To find a crystal with a band gap of 1.956 eV, within 0.100 eV, among 15 crystals of three elements, the candidates are calculated successively with WC in ABINIT 10.8.3. Relaxation of the crystal structures was carried out in advance with HSE06. For each candidate, the mean atomic mass is already available and is listed below.

```
candidate	mean atomic mass (u)
InAlN2 (P3m1)	42.45
AgGaS2 (I-42d)	60.43
SnSiO4 (F-43m)	35.13
PbTiO3 (P4mm)	60.61
SiSn3O8 (P3)	42.68
Si2N2O (Cmc2_1)	20.04
B2SbAs (Cm)	54.58
SnSiO4 (P6_3)	35.13
GaAgTe2 (I-42d)	108.20
SrSnO3 (Imma)	50.87
GaCuS2 (R-3m)	49.35
AuIrTe2 (R-3m)	161.10
SnSiO4 (P4_122)	35.13
SrB2C2 (I4/mcm)	26.65
Nb2MoO8 (Cmm2)	37.25
```

The choice is guided by a trend in earlier results for crystals of three elements: those with a higher mean atomic mass mostly show a smaller band gap.

Si2N2O is calculated first and gives 5.025 eV. To lower the result, the search moves to a higher mean atomic mass, selecting GaAgTe2 (108.20 u). The value obtained is 0.233 eV. A linear estimate from the last two results suggests a mean atomic mass of roughly 76.50 u. Among the candidates left, PbTiO3 (60.61 u) is nearest, and its calculation yields 1.887 eV. This identifies the crystal sought, and the search concludes after three runs.